The goal is to find the share of Sn replaced by Zr at which the band gap of SnO2 (rutile) comes to 5.3 eV, give or take 0.1 eV. The tool for this is G0W0@r2SCAN, run in VASP. Before these calculations, the structures had already been relaxed with HSE06. The calculations could be run only at 0, 25, 50, 75 and 100 %.

The first run, at 0 %, gives 3.1 eV.

Starting at one end of the range gave a value below the target. The search can now only go in one direction. It continues with 25 %. The result there is 3.8 eV.

Following a straight line through the last two points leads to about 79 %. The nearest setting on offer is 75 %, and it yields 4.4 eV.

That was the right direction, just too short a step. So we push on to 100 %. The result is 5.3 eV.

That counts as a match for 5.3 eV. The search stops after four runs.